### Reaching a chosen ionisation energy in GaAs (wurtzite) by adjusting the thickness of a film with (11-20) faces

The target is an ionisation energy of 5.165 eV (within 0.010 eV) for GaAs (wurtzite). Calculations with PBE+D4 in VASP locate the required thickness of a film with (11-20) faces. Prior to these calculations, the geometries were relaxed using PBEsol. Runs are available at 6, 8, 10 and 12 Å and at no intermediate values.

Starting from 12 Å, the result is 4.992 eV. Here the first setting, taken from one end of the range, gave too low a result. Consequently, the search moves to 10 Å, which gives 5.070 eV. Still short of the target after a step in the right direction, the search continues at 6 Å, yielding 5.283 eV. The results at 6 Å and 10 Å bracket the target. At 8 Å, between them, the value is 5.160 eV. Since this matches the target of 5.165 eV within the tolerance, no further runs are needed.